Tuning the band gap of SiGeSn2Se8 (single layer) through the biaxial strain in its plane

Aim: find the biaxial strain in its plane at which SiGeSn2Se8 (single layer) has a band gap of 0.181 eV, within 0.005 eV, using LDA in CP2K. Runs are possible only at 0, +1.2, +2.4 and +4.8 %.

Starting at +2.4 % gives 0.207 eV. This is above the target. With a single run the direction is unclear, so 0 % is tried next: 0.150 eV.

A straight line through the two latest runs hits the target at about +1.3 %. At +1.2 %, the nearest available setting, the result is 0.180 eV. That is close enough to the target of 0.181 eV, and the search stops after three runs.